Goal: a band gap of 1.37 eV (within 0.02 eV) for WMoO6 (Pmn2_1), to be reached by adjusting the biaxial strain in the (010) plane. All runs used rev-vdW-DF2 in VASP 6.6.1. Runs were possible only at -1, 0, +1 and +2 %.

The series began at 0 %, with a result of 1.23 eV. Since the value was too low and one run gave no direction, the next run was placed at −1 %. Result: 1.08 eV. From a straight line through the last two points, the target lay at about +0.9 %. At +1 %, the nearest available setting, the result was 1.38 eV. The search ended here, since the result was inside the tolerance. Total: three runs.

Each run described above is listed here in the order it was done.

```
strain (%)  band gap (eV)
0                    1.23
−1                   1.08
1                    1.38
```